Suppose we need a crystal with a surface energy of 0.08 J/m², within 0.02 J/m², from a set of 12 films that contain iodine. Calculations with PET-OMAD-S in UPET 0.3.1 are done for one candidate after another.

The table below lists the mean nearest-neighbour distance of each candidate, taken from earlier calculations.

```
candidate,crystal structure,film,mean nearest-neighbour distance (Å)
CsI(110),CsCl type,19.1 Å,3.87
Zn2PI(11-20),P3m1,8.1 Å,2.37
InI(001),Cmcm,14.1 Å,3.19
Cu2IN(100),C2,4.7 Å,1.92
InAg2IN2(100),I-4m2,6.4 Å,2.28
CsI3(010),Pnma,10.2 Å,3.13
LiI(110),rock salt,10.6 Å,2.83
Li3ICl2(110),I4/mmm,5.5 Å,2.49
Cs2SnI6(111),Fm-3m,6.7 Å,3.09
PtI2(010),P2_1/c,17.0 Å,2.60
CuI(110),zinc blende,18.9 Å,2.55
PdPtSbI(11-20),P3m1,4.2 Å,2.63
```

The choice is guided by a trend seen in earlier results for films that contain iodine: a larger mean nearest-neighbour distance mostly comes with a lower surface energy.

We begin with Cu2IN(100), which gives 0.50 J/m². Since the result is too high, we move to Cs2SnI6(111), whose mean nearest-neighbour distance of 3.09 Å is larger. Its result is 0.04 J/m². Since the result is too low, we move to LiI(110), whose mean nearest-neighbour distance of 2.83 Å is smaller. Its result is 0.23 J/m². Here the search comes to an end without success. According to the guiding rule and the values computed so far, the wanted crystal should have a mean nearest-neighbour distance from 2.83 Å to 3.09 Å, but no untried candidate lies in that range. The nearest result was that of Cs2SnI6(111), 0.04 J/m².